Calculations with PBE in the unnamed code were run one candidate at a time to find which of 11 crystals that contain indium had an effective hole mass of 1.4 mₑ, within 0.1 mₑ. The table below gives the minimum direct gap for each candidate, taken from calculations made earlier.

| candidate | structure | minimum direct gap (eV) |
|---|---|---|
| InPO3 | R32 | 1.2 |
| Sc2AlInO6 | R3 | 3.7 |
| Al3InSb2P2 | Cm | 0.9 |
| AlInAsP | R3m | 1.0 |
| Y3In2N5 | R-3m | 1.7 |
| KIn2AgS4 | I-4 | 1.0 |
| InOF | Fddd | 1.3 |
| InB3O6 | C2 | 3.5 |
| LuInO3 | R-3c | 1.4 |
| InHO | Fddd | 2.3 |
| In3B2N5 | R3m | 0.4 |

We used a trend seen in earlier results for crystals that contain indium: a larger minimum direct gap mostly went with a larger effective hole mass. The calculation for the first candidate, Y3In2N5, gave 0.6 mₑ. The value fell short of the target, so the search turned to a crystal with a larger minimum direct gap, InHO at 2.3 eV. The result was 0.7 mₑ. The result was below the target, and we moved to a larger minimum direct gap with InB3O6 (3.5 eV), which gave 2.7 mₑ. No crystal was found. The guiding rule, together with the values obtained so far, narrowed the expected minimum direct gap to the range from 2.3 eV to 3.5 eV, yet no candidate left untried lay within it. The nearest value came from InHO, which gave 0.7 mₑ.